For 12 crystals that contain potassium, the minimum direct gap is computed one by one with PBEsol using Quantum ESPRESSO 7.5, until a value of 1.983 eV within 0.100 eV is found. In the following table, the formation energy known from earlier calculations is shown for each candidate.

```
candidate        structure  formation energy (eV/atom)
KHf2BiO6              Amm2                     -2.7419
K2TiO3                Immm                     -2.1522
KYTi2O6               Amm2                     -3.1114
CsKTe         half-Heusler                     -0.9881
KInSe2               I-42d                     -0.8465
CsKSiF6              F-43m                     -3.1860
K4Ag2BiAs             Amm2                     -0.3339
K3SbO3               I-43m                     -1.5380
KAu3Se2              P-3m1                     -0.3412
K2Li8TaNbO10            P1                     -2.3134
KBrF6                  R-3                     -1.5764
KLaTe2                R-3m                     -1.4445
```

The choice is guided by earlier results for crystals that contain potassium, in which the minimum direct gap is mostly smaller where the formation energy is higher.

1. For KInSe2, the first candidate, a minimum direct gap of 1.318 eV is calculated.
2. As the value lies below the target, KLaTe2 is selected, having a lower formation energy of -1.4445 eV/atom. It gives 1.988 eV.

The search is ended here, since this crystal is the one sought. It was found after two runs.